## Tuning the minimum direct gap of LuAl2BiO6 (Fm-3m) by pressure

The minimum direct gap of LuAl2BiO6 (Fm-3m) is to be brought to 4.863 eV, within 0.010 eV, by choosing the pressure. The calculations use GPAW with PBE0@PBE. All structures used here had first been relaxed with PBEsol. Calculations can be done at 0, 3, 6 and 9 GPa and at no other setting.

A first calculation at 0 GPa yields 4.732 eV. A value that is too low at the outermost setting leaves a single direction open. The search therefore continues with 6 GPa and obtains 4.862 eV. With this value the target of 4.863 eV is met, and no further run is needed.